Searching among crystals that contain iodine for a chosen band gap

Calculations with PBEsol in the unnamed code are made one candidate at a time, to find which of 9 crystals that contain iodine has a band gap of 4.01 eV, within 0.20 eV.

For every candidate, the volume per atom is known from previous calculations:

```
candidate                  volume per atom (Å³)
NaI (zinc blende)                         44.48
LuI3 (ReO3 type)                          49.89
CsPbI3 (cubic perovskite)                 48.76
MgI (wurtzite)                            33.88
KI (zinc blende)                          60.48
Cs2IBr (R-3m)                             50.93
NaCdI3 (cubic perovskite)                 39.78
CsSnI3 (P4/mbm)                           45.32
Na2I (antifluorite)                       39.30
```

Previous results offer a hint for crystals that contain iodine: where the volume per atom is larger, the band gap is mostly larger too. A calculation for NaI opens the search and yields 3.75 eV. To bring the value up, a crystal with a larger volume per atom is chosen: CsSnI3, at 45.32 Å³. It gives 0.29 eV. Here CsSnI3 goes the wrong way, which shows that volume per atom is not the whole story. The search continues. To bring the value up, a crystal with a larger volume per atom is chosen: KI, at 60.48 Å³. It gives 3.97 eV. This crystal fits, and the search ends here.